Runs with LDA in SIESTA search for the strain along [010] under uniaxial stress that brings the transverse strain of TiCoSi (Pnma) to 0.44 %, within 0.10 %. The available settings are -3, -1.5, +1.5 and +3 %, and nothing in between can be run.

Run one: +3 %, giving −0.92 %. Because a crystal that is stretched in one direction usually shrinks across it, a value that is too low calls for a move toward +1.5 %. There the result is −0.49 %. By a linear estimate, the target lies near −1.7 %. The next run uses the nearest setting, −1.5 %, and returns 0.48 %. This lies within the tolerance. Done in three runs.